Sought here is a crystal among 10 crystals that contain titanium with a formation energy of -0.45 eV/atom, within 0.10 eV/atom. Values come from PBEsol in VASP 6.6.1, one candidate at a time. Already known for every candidate is its mean atomic mass, given here.

```
candidate            mean atomic mass (u)
TiTa2C3 (C2/m)                       74.3
NaLiTi4O8 (F-43m)                    25.0
HfTi2SiS8 (Pmmm)                     46.6
TiCuRu2 (R3m)                        78.4
HfTi2Pb3O9 (P4/mmm)                  69.3
TiOsSb (P31m)                       120.0
HfTi5O6 (P-6)                        42.8
Ti2MnMo (P2/m)                       61.7
Ti2GeSnO8 (P3)                       34.6
Ca3TiAs2C (P-6m2)                    47.1
```

Guiding the choice is a trend from earlier results for crystals that contain titanium: those with a higher mean atomic mass mostly have a higher formation energy.

A first calculation, for HfTi2SiS8, returns -1.06 eV/atom. Below target, so the search moves to a higher mean atomic mass: Ti2MnMo at 61.7 u gives -0.07 eV/atom. From the last two results, a straight line points to a mean atomic mass near 55.9 u. Running Ca3TiAs2C, at 47.1 u, gives -0.39 eV/atom. The search ends here, after three runs: this crystal meets the target, -0.45 eV/atom.